Which of 11 crystals of three elements had a Young's modulus of 256 GPa, within 9 GPa? To find out, we calculated the Young's modulus of one candidate at a time, using PBEsol in VASP. Earlier calculations had given us the mean nearest-neighbour distance for each candidate. The table below lists them.

| candidate | structure | mean nearest-neighbour distance (Å) |
|---|---|---|
| Al5As2P3 | R3m | 2.3861 |
| MgAl2O4 | spinel | 1.9262 |
| KMgAs | P6_3mc | 2.8572 |
| RbYTe2 | R-3m | 3.2043 |
| TlCu4S3 | P4/mmm | 2.4219 |
| K3BrO | Pm-3m | 2.8017 |
| NbCu2Pt | P4/mmm | 2.6508 |
| Ti4Fe3Re | Im-3m | 2.5691 |
| Na4Br3F | Pm-3m | 2.8666 |
| Si3CO8 | Cmmm | 1.6883 |
| Co2CuAg | P-6m2 | 2.5213 |

Among crystals of three elements, a larger mean nearest-neighbour distance had mostly gone together with a lower Young's modulus in earlier results. This pattern helped us decide which candidate to try.

Our first calculation was for NbCu2Pt, which gave 71 GPa. The result was below the target. We therefore picked MgAl2O4, with a smaller mean nearest-neighbour distance of 1.9262 Å, and got 252 GPa. The value lay within the tolerance, so this crystal was the one, and the search was complete after two runs.